The question is which biaxial strain in its plane brings the band gap of CdI2 (single layer) to 2.39 eV, within 0.01 eV. It is answered with PBEsol in VASP 6.6.1. The data set covers -0.8, 0, +0.8 and +1.6 % and no other settings.

We start at 0 %. This gives 2.44 eV.

The result is above the target. A second run at -0.8 % shows the direction. It gives 2.39 eV. The target is met within the tolerance. The search ends after two runs.